# Search over biaxial strain in the (001) plane for a target volume per atom in Ti3NbO8 (Immm)

We search for the biaxial strain in the (001) plane at which the volume per atom of Ti3NbO8 (Immm) reaches 10.71 Å³ within 0.01 Å³, computing each run with PBEsol in VASP 6.6.1. Runs are possible only at -1.5, -1, -0.5 and 0 %, and the search therefore stays within this set.

We begin with a run at -1 %. It gives 10.54 Å³. The current value is too low. Since stretching a crystal usually gives it more volume, the search moves to 0 %, which gives 10.70 Å³. With this result inside the tolerance around the target of 10.71 Å³, the search concludes after two runs.